A crystal with the wanted effective hole mass, picked from crystals that contain cadmium

Task: among 12 crystals that contain cadmium, find one with an effective hole mass of 0.92 mₑ to within 0.05 mₑ. Candidates are calculated one after another with PBE in CP2K. Before these calculations, all structures had been relaxed with PBEsol. From earlier calculations we already know the band gap for every candidate. Here they are:

```
candidate    structure  band gap (eV)
HfCdAs2O8        I-4m2          2.884
MgZnCd2Te4      P222_1          1.274
Cd2As3I           C2/c          0.821
Mg3CdHgSe4S         Pm          0.722
Cd2GeSnO6           R3          0.874
TiCdH2O4            Pm          2.447
CdPbTe2             Cm          0.806
CdPbSe2             Cm          1.048
CdGeH2O4            Pm          1.336
Mn2ZnCdTe4          Cm          0.316
CdPbS2              Cm          1.196
Zn3CdHgS5          R3m          0.763
```

In earlier results for crystals that contain cadmium, those with a larger band gap mostly showed a larger effective hole mass. So we lean on the band gap when choosing. Run 1 is Zn3CdHgS5, and the effective hole mass comes out as 0.42 mₑ. That falls short. Trying a larger band gap with CdGeH2O4 (1.336 eV) gives 1.50 mₑ. From a straight line through the last two results, we'd want a band gap near 1.028 eV. CdPbSe2 comes nearest (1.048 eV) and gives 0.68 mₑ. Going by a linear estimate, the target sits at a band gap of about 1.132 eV. We ran CdPbS2 (1.196 eV), the closest left, and got 0.94 mₑ. That matches 0.92 mₑ within the tolerance, so this is our crystal.